For CsPbF3 (cubic perovskite), the biaxial strain in the (001) plane is sought that gives an in-plane stress of 1.27 GPa to within 0.20 GPa. Each setting is evaluated with MACE-MPA-0 in MACE. Runs can be carried out at -2, -1, +1 and +2 %, and at no other settings.

Starting at −2 %, the calculation returns −1.99 GPa.
It is known that more stretching needs more tensile stress. With the current value too low, the search therefore continues at −1 %, where the result is −0.94 GPa.
A linear estimate based on the last two results gives about +1.1 %. At +1 %, the nearest available setting, the value is 0.85 GPa.
Although the last step went the right way, it fell short, so the next run is made further on at +2 %. It yields 1.61 GPa.
The target 1.27 GPa falls between the results for +1 % and +2 %, which are adjacent settings. Both miss the tolerance. Closest: +2 %, at 1.61 GPa. A straight line between the two results crosses the target near +1.6 %.

The runs described above are listed below in the order in which they were carried out.

| strain (%) | in-plane stress (GPa) |
|---|---|
| −2 | −1.99 |
| −1 | −0.94 |
| 1 | 0.85 |
| 2 | 1.61 |